Aim: find the strain along [110] under uniaxial stress at which AlP (zinc blende) has a band gap of 1.63 eV, within 0.01 eV. The runs use PBE in Elk. We can run at 0, +1.2, +2.4 and +3.6 % and at no other settings.

First run at +1.2 %: 1.56 eV.

As the value is too low and a single run gives no direction, the next run is at 0 %. It comes out at 1.63 eV. That is near enough to 1.63 eV. Search finished after two runs.